Solution: a crystal among crystals that contain iron with a set maximum zone-centre phonon frequency without LO shift

Among 13 crystals that contain iron, we look for one with a maximum zone-centre phonon frequency without LO shift within 10.0 cm⁻¹ of 199.1 cm⁻¹. Calculations with r2SCAN in the unnamed plane-wave code are run for one candidate at a time. We begin from earlier calculations, which give the following mean nearest-neighbour distance for the candidates.

```
candidate            mean nearest-neighbour distance (Å)
Fe2IrSn (F-43m)                                   2.6649
Ba2TaFeO6 (Fm-3m)                                 2.1790
Fe2PtSn (F-43m)                                   2.6912
Fe2CoSi (F-43m)                                   2.4099
FeSn (P6/mmm)                                     2.6785
InFe (P6/mmm)                                     2.6858
FeNi2 (I4/mmm)                                    2.4769
LiFeP (P4/nmm)                                    2.3348
Fe7RhRe4Si4 (P-43m)                               2.4693
FeSbI (Pmn2_1)                                    2.5533
MgFeF4 (Cmmm)                                     1.9860
FeS (NiAs type)                                   2.3057
V2AlFe3 (P4/mmm)                                  2.4426
```

Among crystals that contain iron, a larger mean nearest-neighbour distance mostly goes with a lower maximum zone-centre phonon frequency without LO shift, according to earlier results. We use this to choose the next candidate. First, FeSbI is calculated. The result is 255.9 cm⁻¹. This is too high, so the next candidate should have a larger mean nearest-neighbour distance: Fe2IrSn, with 2.6649 Å. It gives 215.4 cm⁻¹. Since the value is too high, we choose Fe2PtSn, whose mean nearest-neighbour distance is larger, at 2.6912 Å. Its result is 201.2 cm⁻¹. No further crystals need to be checked, since this one is within the tolerance of the target.